The aim is a density of states near the Fermi level of 1.991 states/eV per atom for ZrTi (CsCl type), with a tolerance of 0.030 states/eV per atom. The required pressure is located by a series of PBEsol calculations in FLEUR. The crystal structures had previously been relaxed with PBE. The settings considered here are restricted to 0, 5, 10 and 15 GPa.

At 0 GPa, a value of 2.188 states/eV per atom is obtained. Since the result at the outermost setting already exceeded the target, only settings on one side were left. The calculation was then repeated with 5 GPa, which gave 1.994 states/eV per atom. The result is therefore sufficiently close to the target of 1.991 states/eV per atom, and no further runs were needed.